The question is at which biaxial strain in the (0001) plane the band gap of W2TeSe2S (P3m1) reaches 0.50 eV, to within 0.02 eV. We answer it by calculation with rev-vdW-DF2 in VASP. The calculations are limited to a fixed set of settings, namely -0.8, 0, +0.8 and +1.6 %, and no values in between are available.

The first calculation is done at 0 %. It gives 0.63 eV.

The value is above the target. With a single point the direction is not yet known, so a second run follows at +0.8 %. It gives 0.49 eV. That meets the tolerance, and we can stop after two runs.